**Finding the pressure at which HfZn2SnN4 (Pc) reaches a given lattice parameter b**

Calculations with PBE in the unnamed plane-wave code are used to find the pressure that brings the lattice parameter b of HfZn2SnN4 (Pc) to 6.6709 Å, within 0.0100 Å. Calculations are available only at the following settings: 0, 4, 8 and 16 GPa.

Starting at 0 GPa, the value comes out as 6.7900 Å.

It is known that pressure usually shortens the lattice parameters. As the value is too high, the search moves to 8 GPa and obtains 6.6683 Å.

This is within the tolerance, which ends the search after two runs.

Exactly 6.6709 Å would follow at about 7.83 GPa, by interpolation between the runs.